## Which of the crystals of space group Pm has the formation energy we want

So we have 12 crystals of space group Pm to pick from. Target formation energy: −0.52 eV/atom, tolerance 0.05 eV/atom. Calculations are PBEsol in VASP 6.6.1, one crystal at a time.

The table below shows the mean nearest-neighbour distance for each candidate. We have these from earlier calculations.

```
candidate     mean nearest-neighbour distance (Å)
TaNbVCN2                                     2.05
ZrZnAl2N4                                    1.92
MgGeTe3                                      2.81
Mg2Zn2CdTe5                                  2.69
PdPtSiGe                                     2.46
CsGeI2F                                      2.66
MgZn3Ge4Te12                                 2.74
ZnGa2In2CdO8                                 2.01
MgSnSe2                                      2.62
Pt2WMo                                       2.73
In2Ni4CuAg                                   2.56
Ga5InSb2AsP3                                 2.43
```

In crystals of space group Pm, earlier results link the two. A larger mean nearest-neighbour distance mostly means a higher formation energy. We let that steer the choice.

First candidate: CsGeI2F. Result: −1.46 eV/atom. That's below the target. We go for a larger mean nearest-neighbour distance: MgGeTe3, with 2.81 Å. Result: −0.26 eV/atom. Draw a straight line through the last two results. Target at a mean nearest-neighbour distance of about 2.78 Å. So we take MgZn3Ge4Te12, whose mean nearest-neighbour distance is 2.74 Å. That gives −0.10 eV/atom. The rule of thumb didn't hold for MgZn3Ge4Te12. Its result is further from the target. The mean nearest-neighbour distance alone doesn't decide it. We carry on. Since the result lies above the target, the next candidate should have a smaller mean nearest-neighbour distance. The choice is Mg2Zn2CdTe5 (2.69 Å), giving −0.54 eV/atom. That is within the tolerance of the target. So we have found it, after four runs.